The band gap of KNaFeF4 (I4mm) as we varied the strain along [001] under uniaxial stress

What we set out to find was the strain along [001] under uniaxial stress that brought the band gap of KNaFeF4 (I4mm) to 0.302 eV within 0.004 eV, using PBEsol calculations in the unnamed plane-wave code. Only the settings -2, -1, 0, +1 and +2 % are admissible for the calculations.

The first run, at 0 %, gave 0.323 eV. That was too high, and from one run we could not tell which way to move, so we ran a second one at -2 %. It gave 0.366 eV. From the last two runs, a linear estimate gave about +1.0 %. We could not run exactly there, so we took +1 % and got 0.303 eV. This result was close enough to the target of 0.302 eV, and the search ended after three runs.